# Reaching a target transverse strain in Mg2GeSnO6 (R3) by varying the strain along [1-100] under uniaxial stress

The aim is to find the strain along [1-100] under uniaxial stress at which the transverse strain of Mg2GeSnO6 (R3) reaches 0.31 %, within 0.05 %. Calculations with rigid-ion Morse in LAMMPS are used to answer this. Runs can be performed at -1.6, -0.8, +0.8 and +1.6 %, and at no settings in between.

A first calculation at -1.6 % returns 0.47 %. At this point the result is too high. It is known that a crystal that is stretched in one direction usually shrinks across it. This points the search toward -0.8 %, where the value is 0.23 %. Both neighbouring settings, -1.6 % and -0.8 %, miss the tolerance, although the target of 0.31 % lies between their results. The search therefore reports -0.8 % as the closest, with 0.23 %. Interpolating linearly between the two results gives an estimate of about -1.07 %.